We look for the thickness of a film with (10-11) faces at which the band gap of CdTiO3 (R-3) reaches 2.77 eV, within 0.01 eV, and answer this with PBEsol calculations in VASP 6.6.1. We restrict the search to 4.3, 8.7, 13 and 17.3 Å, since the setup allows runs at these settings only.

We begin with a run at 4.3 Å, which gives 2.37 eV. Because the first run starts at the end of the available range and falls short of the target, the search continues only on the remaining side. Setting 8.7 Å follows and yields 2.67 eV. We move in the right direction but fall short, so the next run is at 13 Å, further on. It yields 2.77 eV. That meets the tolerance, and the search for 2.77 eV ends here.